Locating a desired maximum zone-centre phonon frequency without LO shift among crystals of space group Fm-3m

This search covered 12 crystals of space group Fm-3m and sought a maximum zone-centre phonon frequency without LO shift of 417.6 cm⁻¹, within 10.0 cm⁻¹. Each candidate was calculated individually with PBE+D3 using CP2K. The volume per atom of each candidate, known from earlier calculations, is listed below.

| candidate | volume per atom (Å³) |
|---|---|
| Li3Ag | 15.44 |
| Cs2LiInBr6 | 33.84 |
| Ba2SbPO6 | 13.68 |
| Cs2InAgBr6 | 34.71 |
| Li3Cd | 17.43 |
| Li3Bi | 18.10 |
| Cs2InCuBr6 | 32.43 |
| Cs2InAuBr6 | 34.47 |
| Cs2SnI6 | 47.39 |
| Li3Sb | 16.65 |
| Li3Au | 14.14 |
| Li3Ga | 15.40 |

Previous results on crystals of space group Fm-3m showed the volume per atom and the maximum zone-centre phonon frequency without LO shift mostly moving in opposite directions, those with a larger volume per atom having a lower maximum zone-centre phonon frequency without LO shift. This guided the search.

The calculation for Li3Ag, the first candidate, yielded 386.8 cm⁻¹.

As the result was too low, Ba2SbPO6 followed, with a smaller volume per atom of 13.68 Å³. It gave 656.5 cm⁻¹.

This result was too high, so a crystal with a larger volume per atom was taken next: Li3Ga, with 15.40 Å³, gave 404.5 cm⁻¹.

Since the value fell short of the target, the next candidate was chosen with a smaller volume per atom. The calculation for Li3Au (14.14 Å³) yielded 415.7 cm⁻¹.

The result met the target of 417.6 cm⁻¹ within the tolerance, and this crystal was taken as the one sought.